For 12 films with (100) faces, the ionisation energy is computed candidate by candidate with HSE06@PBE in GPAW until one reaches 6.6 eV within 0.1 eV. Geometries were taken from a preceding r2SCAN relaxation.

From earlier calculations, the candidates have the following band gaps:

| candidate | crystal structure | film | band gap (eV) |
|---|---|---|---|
| Al5AsP4(100) | Imm2 | 7.8 Å | 2.14 |
| Si3Ge(100) | Pmn2_1 | 5.9 Å, H-capped | 2.85 |
| AlGa4As5(100) | Imm2 | 8.1 Å | 1.69 |
| CsRbO2(100) | Imm2 | 8.4 Å | 2.35 |
| GeSnO4(100) | P-42_1m | 6.9 Å | 3.40 |
| Ga5P4N(100) | Imm2 | 3.7 Å | 2.94 |
| YOF(100) | P4/nmm | 7.6 Å | 5.46 |
| Cd3Se2S(100) | I-4m2 | 6.5 Å | 2.31 |
| BaZrS3(100) | Pnma | 14.2 Å | 2.35 |
| HfO2(100) | P4_2/nmc | 5.3 Å | 4.25 |
| BaTeS2(100) | P-42_1m | 3.6 Å | 1.78 |
| Ga2InAs2P(100) | Imm2 | 4.1 Å | 2.38 |

For films with (100) faces, a higher ionisation energy is mostly found together with a larger band gap, according to earlier results. Candidates are chosen accordingly.

Starting with Al5AsP4(100), the ionisation energy is 6.1 eV. The last value lies below the target. Moving to a larger band gap, CsRbO2(100) (2.35 eV) is calculated, and 3.2 eV is obtained. CsRbO2(100) departs from the assumed trend, so factors other than band gap also contribute. The search continues. Next, because the value is too low, comes YOF(100), whose band gap of 5.46 eV is larger. Its result is 6.6 eV. This crystal meets the criterion. The search ends after three runs.